Goal: find which of 13 crystals of space group Cc has a band gap of 0.6 eV, within 0.1 eV. Candidates are calculated one at a time with LDA in GPAW. Structures come from an earlier relaxation with PBE.

The mean atomic mass of each candidate is already known:

| candidate | mean atomic mass (u) |
|---|---|
| CuPdIr2B2 | 96 |
| BiSbTe3 | 143 |
| TiWO5 | 45 |
| SiGeN2O | 29 |
| BiSbSe3 | 114 |
| Al2GaP3 | 36 |
| Si3Ge3N8 | 30 |
| Si2GeN4 | 26 |
| PdPtSi2 | 89 |
| AlGaInP3 | 51 |
| GaP3O9 | 24 |
| Ga2Te2S | 85 |
| BiSbS3 | 85 |

Earlier results for crystals of space group Cc show that those with a higher mean atomic mass mostly have a smaller band gap. This guides the choice.

AlGaInP3 comes first and gives 1.4 eV.

The result is above the target, so the next candidate has a higher mean atomic mass. Ga2Te2S, at 85 u, gives 0.6 eV.

At 0.6 eV, Ga2Te2S meets the target after two runs.